## Finding a crystal with a given maximum zone-centre phonon frequency without LO shift among crystals of three elements

Target: a maximum zone-centre phonon frequency without LO shift of 236.25 cm⁻¹, within 20.00 cm⁻¹, from a pool of 10 crystals of three elements. Each run covers one candidate, using BEEF-vdW in VASP 6.6.1. The candidates and their known mean atomic masses are as follows.

| candidate | mean atomic mass (u) |
|---|---|
| GaInP2 (P3m1) | 62 |
| CuPd2Ge (Heusler) | 87 |
| As2SeO2 (I4/mmm) | 52 |
| SrZrN2 (R-3m) | 52 |
| ZnFeCo2 (Heusler) | 60 |
| AgGaS2 (I-42d) | 60 |
| TaCuRu2 (Heusler) | 112 |
| CdPbP2 (I-42d) | 95 |
| Ti4C3N (Pm-3m) | 30 |
| LiGaS2 (I-42d) | 35 |

Among crystals of three elements, a higher mean atomic mass has mostly gone with a lower maximum zone-centre phonon frequency without LO shift in earlier results, and the search uses this as a guide.

For As2SeO2, the first candidate, the result is 420.99 cm⁻¹.

Above target, so we choose a higher mean atomic mass. CuPd2Ge (87 u) gives 176.55 cm⁻¹.

Below target, so we choose a lower mean atomic mass. GaInP2 (62 u) gives 337.75 cm⁻¹.

Of all the crystals tried in three runs, CuPd2Ge came closest, at 176.55 cm⁻¹. The results and the rule guiding the search point to a mean atomic mass between 62 u and 87 u for the wanted crystal, yet no untried candidate lies in that window, so the search stops without a match.